## Finding the biaxial strain in the (100) plane that gives MnFePt6 (P4/mmm) the wanted volume per atom

The task is to find out at which biaxial strain in the (100) plane the volume per atom of MnFePt6 (P4/mmm) equals 14.24 Å³, within 0.02 Å³, using calculations with PBEsol in VASP. The available settings are -1.6, -0.8, 0, +0.8 and +1.6 %, and runs can only be done at these values.

Our first run is at +0.8 %. It gives 14.54 Å³. Our result is too high, so we need to move the setting. We know that stretching a crystal usually gives it more volume. That points us to 0 %, which gives 14.44 Å³. With a straight line through the two latest results, we expect the target near −1.60 %. The nearest setting we have is −1.6 %, and there we get 14.23 Å³. That is close enough to the target of 14.24 Å³, so the search stops here after three runs.